Screening crystals that contain chlorine for a particular effective electron mass

The task is to find, among 10 crystals that contain chlorine, one whose effective electron mass equals 0.93 mₑ to within 0.03 mₑ. Candidates are calculated one after another with SCAN, using VASP. Each candidate's band gap is known from earlier work of this kind and is shown in the following table.

| candidate | band gap (eV) |
|---|---|
| BaCl2 (fluorite) | 6.080 |
| Ca3SbCl3 (Pm-3m) | 2.150 |
| CsInCl3 (Fm-3m) | 1.918 |
| MgCl2 (rutile) | 5.589 |
| Rb2AgBiCl6 (Fm-3m) | 1.956 |
| AlAuAsCl (R3m) | 1.198 |
| CsPbCl3 (cubic perovskite) | 2.303 |
| Cs2AgBiCl6 (Fm-3m) | 1.984 |
| KAgCl2 (P-3m1) | 3.118 |
| CsClO3 (R3m) | 5.899 |

The choice of candidates is guided by a trend seen in earlier results for crystals that contain chlorine, in which a larger band gap is mostly accompanied by a larger effective electron mass.

The first candidate is Rb2AgBiCl6, whose effective electron mass comes out as 0.38 mₑ. Since the value is too low, the next candidate should have a larger band gap. MgCl2, with 5.589 eV, gives 0.39 mₑ. The last result lies below the target, which points to a crystal with a larger band gap. BaCl2, at 6.080 eV, produces 0.95 mₑ. With this value close to 0.93 mₑ, the search has found its crystal after three runs.